Which strain along [110] under uniaxial stress brings the volume per atom of HfRuPb2O6 (Fm-3m) to its target value

Our aim was to locate the strain along [110] under uniaxial stress at which HfRuPb2O6 (Fm-3m) has a volume per atom of 13.59 Å³, allowing a deviation of 0.01 Å³, and we did this through a series of MACE-MPA-0 calculations in MACE 0.3.16. Our runs are restricted to 0, +0.75, +1.5 and +2.25 %, which means any answer must come from among these points.

Our starting point was +2.25 %, where the calculation gave 13.66 Å³. Since stretching a crystal usually gives it more volume, and the value found so far was too high, the search shifted to +1.5 %, where the result was 13.62 Å³. From a linear estimate based on the last two runs we expected the target at about +0.94 %, so we ran at +0.75 %, the closest setting available, and obtained 13.59 Å³. This lies within the tolerance, so the search ended here after three runs.